Selecting from sheets that contain palladium by work function

Among 11 sheets that contain palladium, one with a work function of 5.267 eV is sought. The tolerance is 0.040 eV. Candidates are calculated one after another with PBE+D3(BJ) in VASP 6.6.1. The table shows the mean nearest-neighbour distance for each candidate. These values were obtained in earlier calculations.

| candidate | form | mean nearest-neighbour distance (Å) |
|---|---|---|
| Ta2PdS6 | single layer | 2.4054 |
| TaNbPdSe6 | single layer | 2.5332 |
| TaNbPdS6 | 2 layers | 2.4008 |
| Ta2PdSe6 | single layer | 2.5335 |
| Nb2PdS6 | single layer | 2.4021 |
| AlPd4RuI2 | 2 layers | 2.7087 |
| Ta2PdSe4S2 | 2 layers | 2.4654 |
| PdBi2 | single layer | 2.9621 |
| PdAs2 | 2 layers | 2.7062 |
| Ta2PdSe2S4 | 2 layers | 2.4343 |
| ScPd5I2 | single layer | 2.7500 |

The choice of candidates is guided by earlier results. For sheets that contain palladium, those with a larger mean nearest-neighbour distance mostly have a smaller work function.

1. The first run is for TaNbPdS6. It gives 5.571 eV.
2. The target is lower than this. A larger mean nearest-neighbour distance is needed. Ta2PdSe4S2, with 2.4654 Å, yields 5.284 eV.

This is within the tolerance. This crystal is the one sought.